Using LAMMPS and rigid-ion Morse, we search for the pressure at which Li2O (antifluorite) reaches a mean nearest-neighbour distance of 1.989 Å within 0.002 Å. Calculations are available only at the following settings: 0, 2, 4 and 8 GPa.

We begin at 8 GPa and obtain 1.966 Å. So far the result is too low. We know that pressure usually brings the atoms closer together. Following that, the next run uses 2 GPa and yields 1.992 Å. The results at 2 GPa and 8 GPa bracket the target. At 4 GPa, in between, we obtain 1.983 Å. Since 2 GPa and 4 GPa are neighbours and their results straddle 1.989 Å without either falling within the tolerance, no available setting fits. The best we can do is 2 GPa, at 1.992 Å. Drawing a straight line between the two results, the target is reached at about 2.7 GPa.